I want to know at which pressure the lattice parameter a of Ba3ZrTi2O9 (Pmm2) comes to 4.009 Å, within 0.005 Å. To find out, I run PBE calculations in CP2K. For this question, I am limited to 0, 4, 8 and 16 GPa.

I start with a run at 0 GPa and obtain 4.117 Å. My result is too high at this point. Since pressure usually shortens the lattice parameters, the next setting should be 8 GPa. It gives 4.059 Å.

A linear estimate based on the last two runs gives about 14.9 GPa. Since 16 GPa is the nearest setting available, I run it and find 4.008 Å. That meets the tolerance, and the search is complete.